For Zn3TlAs2P (P-6m2), the aim is an in-plane stress of −1.058 GPa, within 0.090 GPa, and the quantity to be varied is the biaxial strain in the (0001) plane. The calculations were carried out at the PET-OMat-S level in UPET. Calculations are, however, available only at -1, -0.5, +0.5 and +1 %, so the answer must be drawn from these settings alone.

At +1 %, the calculation yields 0.757 GPa.

−0.5 % is the setting taken next. The reasoning is straightforward: the value is at present too high, and more stretching needs more tensile stress. At −0.5 % the calculation gives −0.455 GPa.

Drawing a straight line through the two most recent results, one expects the target at roughly −1.25 %. At −1 %, the nearest available setting, the value is −0.997 GPa.

As this is within the tolerance of the target, the search is complete, having required three runs in all.